### Which of the crystals that contain tungsten has the minimum direct gap I need

Among 15 crystals that contain tungsten, I wanted one with a minimum direct gap of 4.26 eV, to within 0.04 eV. The minimum direct gap was calculated with G0W0@PBE in VASP for one candidate at a time. All structures come from an earlier relaxation with PBE+D3(BJ).

The candidates, with their known mean atomic mass:

```
candidate     structure  mean atomic mass (u)
WSe2           P6_3/mmc                 113.9
W4Se7S               Pm                 110.0
W2Se3S             P3m1                 106.1
WO2                 R3m                  71.9
WSeS                 Cm                  98.3
WMoS4                Pm                  68.0
CrWO6                Pm                  41.5
WSeS              P-3m1                  98.3
W2Se3S               Cm                 106.1
WMo3S8             Pmm2                  60.7
WMoTe4               Cm                 131.7
WMo3Te2Se3S3         Pm                  88.3
WMo3S8               Cm                  60.7
W3MoTe2Se6         P3m1                 114.7
W3MoSe8            Pmm2                 106.6
```

Earlier results for crystals that contain tungsten show that those with a higher mean atomic mass mostly have a smaller minimum direct gap. I used this to guide the choice. The first candidate is W2Se3S (Cm), and its minimum direct gap comes out as 1.69 eV. Since the result is below the target, I picked WMo3S8 (Pmm2), with a lower mean atomic mass of 60.7 u. Its result is 1.81 eV. Too low. I moved to CrWO6, whose mean atomic mass is lower at 41.5 u, and got 4.27 eV. This crystal fits the target within the tolerance, and I stopped the search after three runs.